The share of Bi replaced by Y at which the lattice parameter a of BiClO (single layer) attains 3.880 Å, within 0.005 Å, was located by means of MACE-MPA-0 calculations in MACE 0.3.16. Runs are available at 0, 25, 50, 75 and 100 % and at no other settings.

The first calculation, at 0 %, gave 3.897 Å. An extreme setting was used for the first run, and its value exceeded the target. The remaining candidates therefore all lay to one side of it. Moving to 25 % gave 3.882 Å. With this value inside the tolerance, the search was concluded.